Matching a target band gap within a set of crystals of space group R32

The target is a band gap of 3.4 eV ± 0.1 eV. Among 12 crystals of space group R32, candidates are calculated one by one using PBEsol (SIESTA). All structures had been relaxed with PBE prior to these calculations. The following table lists the known mean atomic mass of each candidate.

| candidate | mean atomic mass (u) |
|---|---|
| ZrAl2PbO6 | 45 |
| YAl2BiO6 | 45 |
| RbLiNb2O6 | 37 |
| Ta3Nb3Pb2 | 154 |
| BaAl2SnO6 | 41 |
| Ba3Al3SiGe2 | 74 |
| LaAl2BiO6 | 50 |
| SrZrAl2O6 | 33 |
| Sc5InN6 | 35 |
| Li5Bi | 41 |
| MgZrAl2O6 | 27 |
| ScAl2BiO6 | 40 |

For crystals of space group R32, a smaller band gap is mostly found together with a higher mean atomic mass, according to earlier results. Candidates are chosen accordingly.

The first candidate, Ta3Nb3Pb2, gives a band gap of 0.0 eV.

The last value lies below the target. Moving to a lower mean atomic mass, Ba3Al3SiGe2 (74 u) is calculated, and 0.0 eV is obtained.

The value falls short of the target. MgZrAl2O6, whose mean atomic mass is lower at 27 u, is calculated next. It gives 3.7 eV.

The last two points, taken as linear, give a mean atomic mass of about 31 u for the target. The nearest remaining candidate, SrZrAl2O6 with 33 u, gives 3.4 eV.

As this result lies within tolerance of the target value, this crystal is the one sought.